At which pressure would the shortest interatomic distance of KTaO3 (cubic perovskite) come to 2.015 Å, within 0.002 Å? This was determined by PBE calculations in the unnamed plane-wave code. Only the settings -1, 0, 1.8, 9, 30 and 100 GPa were available for the runs.

A first calculation was made at 100 GPa. The result was 1.830 Å.

At this point the result was too low. It is known that pressure usually brings the atoms closer together. The search therefore moved to 1.8 GPa, which gave 2.006 Å.

A straight line through the last two runs reached the target at about -3.2 GPa. The nearest setting available was -1 GPa, which gave 2.016 Å.

The tolerance was met at this point, and the search ended.

The complete set of runs, in the order they were submitted, is given in the table that follows.

```
pressure (GPa)  shortest distance (Å)
100                             1.830
1.8                             2.006
-1                              2.016
```